How to tune the electron affinity of LaBiS2O (single layer) through the biaxial strain in its plane

For LaBiS2O (single layer), we want to find the biaxial strain in its plane at which the electron affinity comes to 4.447 eV, within 0.005 eV. We answer this with calculations using PBE in VASP. The settings available to us are limited to 0, +1, +2 and +3 %, so the search has to stay within these values.

As a starting point we choose +2 %, and the calculation gives 4.427 eV. This is too low. From one run alone we cannot tell which way to move, so a second run is made at +3 %. It gives 4.445 eV. This is within the tolerance, so we stop. In total the search needed two runs.